Which of 10 crystals that contain beryllium has a minimum direct gap of 1.19 eV, within 0.10 eV? You calculate the minimum direct gap for one candidate at a time with PBEsol+D3(BJ) in GPAW. The structures come from an earlier relaxation with PBEsol, not with the method used here. The mean atomic mass is known for all candidates and appears in the following table.

| candidate | structure | mean atomic mass (u) |
|---|---|---|
| BeSnSeS | P3m1 | 60 |
| MgBeCd2Te4 | P3m1 | 96 |
| Be2C | antifluorite | 10 |
| BeCdSeS | P3m1 | 58 |
| ZnBe3Cd2Te3Se3 | P31m | 78 |
| BeO | zinc blende | 13 |
| MgBeHg2Te4 | P3m1 | 118 |
| Be4SeS3 | P-43m | 26 |
| ZnBeCdTe3 | P3m1 | 95 |
| LiBeP | P4/nmm | 16 |

The choice follows a trend from earlier results for crystals that contain beryllium. Where the mean atomic mass is higher, the minimum direct gap is mostly smaller.

The search begins with ZnBe3Cd2Te3Se3. The calculation yields a minimum direct gap of 1.35 eV.

Since the value exceeds the target, ZnBeCdTe3 comes next, with a higher mean atomic mass of 95 u. It gives 1.17 eV.

That matches the target of 1.19 eV, and the search ends after two runs.